### Pressure required for a given density of Ta (bcc)

For Ta (bcc), the pressure is adjusted until the calculated density lies within 0.080 g/cm³ of 17.053 g/cm³. All runs use ADP in LAMMPS. Calculations are available only at the following settings: 0, 5, 10 and 20 GPa.

Run 1: at 0 GPa, result 16.661 g/cm³. It is known that pressure raises the density. With the present value too low, the next run uses 5 GPa and gives 17.074 g/cm³.

The tolerance is met, and no further runs are needed. The search took two runs. By interpolation, the setting for exactly 17.053 g/cm³ is about 4.75 GPa.